# AuBSe2 (P3m1): solving for the biaxial strain in the (0001) plane that yields a given density

At what biaxial strain in the (0001) plane does AuBSe2 (P3m1) reach a density of 8.208 g/cm³, to within 0.030 g/cm³? To find out, we run PBE+D3(BJ) calculations in the unnamed code at several settings. The settings available for a run are -4.5, -3, -1.5 and 0 %, and nothing in between.

To begin, we calculate at −4.5 %. The result is 8.652 g/cm³.
So far the value is too high, and stretching a crystal usually lowers its density. That points to −3 % as the next setting, and it gives 8.414 g/cm³.
A straight line through the last two runs reaches the target at about −1.7 %. The nearest available setting is −1.5 %, which gives 8.192 g/cm³.
This is within the tolerance of the target, so the search stops here.